**Finding a crystal with a wanted mean nearest-neighbour distance among crystals of space group Pm**

This search goes through 9 crystals of space group Pm to find one with a mean nearest-neighbour distance of 2.001 Å, within 0.030 Å. The mean nearest-neighbour distance is calculated with MACE-MPA-0+D3(BJ) in MACE 0.3.16, one candidate at a time. The mean atomic mass of each candidate is already known, as listed in the table below.

| candidate | mean atomic mass (u) |
|---|---|
| Zn2CdHgSe2S2 | 83 |
| Zn3BeCd4Te8 | 105 |
| W3MoTeSe7 | 111 |
| Cs3RbAs4O8 | 57 |
| Zn3BeCd4Se8 | 80 |
| Bi2Sb2TeSe3S2 | 109 |
| Si3Ge3N8 | 30 |
| Mg2ZnCdO4 | 36 |
| Zn3BeCd4S8 | 57 |

Here a trend helps: among crystals of space group Pm, a higher mean atomic mass mostly goes with a larger mean nearest-neighbour distance, according to earlier results. This guides which candidate to try next. The first candidate is Si3Ge3N8, and its mean nearest-neighbour distance comes out as 1.762 Å. Because the result is too low, we choose Cs3RbAs4O8, whose mean atomic mass of 57 u is higher. Its result is 2.074 Å. Because the result is too high, we choose Mg2ZnCdO4, whose mean atomic mass of 36 u is lower. Its result is 1.993 Å. This crystal matches the target, which ends the search after three runs.